At which biaxial strain in the (110) plane does the volume per atom of ZrTiPb2O6 (P4mm) come to 12.93 Å³, within 0.03 Å³? We find out with PET-MAD-S 1.6+D3(BJ) in UPET 0.3.1. Our data set gives results at -3.6, -2.4, -1.2 and 0 % only.

At 0 % the calculation gives 13.55 Å³. Our current result is too high. Because stretching a crystal usually gives it more volume, we choose -1.2 % next. That run gives 13.35 Å³.

We draw a straight line through the last two results. It hits the target near -3.7 %. We run at -3.6 %, the closest setting, and get 12.94 Å³. The result is within the tolerance, so no further run is needed.